Problem: at which pressure does the density of MnGaGe (P4/nmm) reach 7.85 g/cm³, within 0.03 g/cm³? Calculations with PBEsol in the unnamed code answer this. Only the following settings are available: -2, -1, 0, 0.3, 0.7, 1.5, 3, 5, 7.5 and 10 GPa.

The first run, at 0 GPa, gives 7.57 g/cm³.

Here the value is too low. It is known that pressure raises the density, so 3 GPa is chosen next. The run gives 7.74 g/cm³.

By a linear estimate from the last two runs, the target lies near 4.94 GPa. The closest setting available, 5 GPa, gives 7.84 g/cm³.

The search therefore ends here, after three runs, with a result close enough to 7.85 g/cm³.